Adjusting pressure to reach a target lattice parameter a in TaNb2VN4 (R3m)

For TaNb2VN4 (R3m), we look for the pressure that gives a lattice parameter a of 3.0727 Å within 0.0020 Å. The lattice parameter a is calculated with PBE, using VASP. The available settings are 0, 1.5, 3 and 4.5 GPa. Values between them cannot be run.

The first run, at 1.5 GPa, gives 3.0797 Å. At this point the result is too high. It is known that pressure usually shortens the lattice parameters. Applying this, the next setting is 3 GPa, and the run gives 3.0768 Å.

The linear estimate from the last two runs is about 5.1 GPa. At 4.5 GPa, the nearest available setting, the result is 3.0691 Å. Settings 3 GPa and 4.5 GPa bracket the target of 3.0727 Å, yet both results lie outside the tolerance, and no setting exists between them. The best available result is therefore 3.0691 Å, obtained with 4.5 GPa. Drawing a straight line between the two results gives about 3.8 GPa as the point where the target would be reached.